# Locating a crystal of required Debye temperature among crystals that contain aluminium

Which of 14 crystals that contain aluminium has a Debye temperature of 524 K, within 20 K? The Debye temperature is calculated with rev-vdW-DF2 in CP2K, one candidate at a time. The following table gives the known mean atomic mass of every candidate.

| candidate | mean atomic mass (u) |
|---|---|
| Mg2AlIn (P2/m) | 48 |
| Al3SbAs2 (Imm2) | 59 |
| BaAl2 (cubic Laves) | 64 |
| Al3Rh (Cu3Au type) | 46 |
| LuAl3 (Cu3Au type) | 64 |
| LuAl2 (cubic Laves) | 76 |
| AlRu (CsCl type) | 64 |
| AlSb (zinc blende) | 74 |
| TiAlC2 (P4/mmm) | 25 |
| AlP (wurtzite) | 29 |
| Al2In2SbP3 (Amm2) | 62 |
| SrAl2Te4 (I422) | 93 |
| Sc2AlN3 (P-3m1) | 26 |
| Al2Cu (antifluorite) | 39 |

For crystals that contain aluminium, earlier results suggest that a higher mean atomic mass usually comes with a lower Debye temperature, so the choice follows that trend. First, Al2In2SbP3 is calculated, with a Debye temperature of 320 K. A candidate with a lower mean atomic mass should bring the value up. The next one is Al2Cu, whose mean atomic mass is 39 u, and it gives 480 K. From a linear estimate, the target corresponds to a mean atomic mass of roughly 33 u. We therefore calculate AlP, whose mean atomic mass of 29 u is nearest to this, and obtain 541 K. This matches the target of 524 K within the tolerance. The crystal sought has been found.